Crystals that contain aluminium: matching a target mean nearest-neighbour distance

The task is to find which of 15 crystals that contain aluminium has a mean nearest-neighbour distance of 2.557 Å, within 0.020 Å. The mean nearest-neighbour distance is calculated for one candidate at a time, with PET-MAD-S 1.6 in UPET. For all candidates, the mean atomic mass is known in advance. The values follow.

```
candidate,structure,mean atomic mass (u)
Ti2VAlO8,I-4,25
Al3Ru2,I4/mmm,57
ZrAlAg,Imma,75
AlIn3As3P,P3m1,78
Sc3AlN4,R-3m,27
YScAl2N4,R3m,30
Al3AsP2,C222_1,36
AlCuAg2,P3m1,77
Al2S3,R-3c,30
Al4GaSb3As2,Cm,69
V2Al5,P4/mbm,34
AlNi,Pnma,43
AlGa2Sb2As,I-4m2,81
AlGaSbAs,R3m,73
AlGaTlSb3,P3m1,111
```

Earlier results for crystals that contain aluminium show a trend. Those with a higher mean atomic mass mostly have a larger mean nearest-neighbour distance. This guides the choice. The rule applies only to crystals that contain aluminium.

The opening candidate is AlGaTlSb3, with a result of 2.702 Å. That is too high. The next candidate has a lower mean atomic mass. It is AlGa2Sb2As, with a mean atomic mass of 81 u. It gives 2.729 Å. For AlGa2Sb2As, the value went the wrong way. The rule of thumb failed here. The mean atomic mass alone does not decide. The search continues. Since the value is too high, the next choice is Al4GaSb3As2, whose mean atomic mass is lower at 69 u. The result is 2.554 Å. That is the crystal looked for. No further candidates are needed.